### Finding the isotropic strain that gives BeTe (rock salt) a chosen shortest interatomic distance

For BeTe (rock salt), which isotropic strain gives a shortest interatomic distance of 2.66 Å? Within 0.01 Å is close enough. Calculations with r2SCAN in the unnamed code will tell. The available settings are -0.86, 0, +2.55 and +2.9 %. No others can be run.

To begin, we take 0 %. This yields 2.69 Å.

The current value is too high. It is known that stretching the lattice lengthens the bonds. This points towards -0.86 %, which gives 2.66 Å. This is within the tolerance, so the search ends.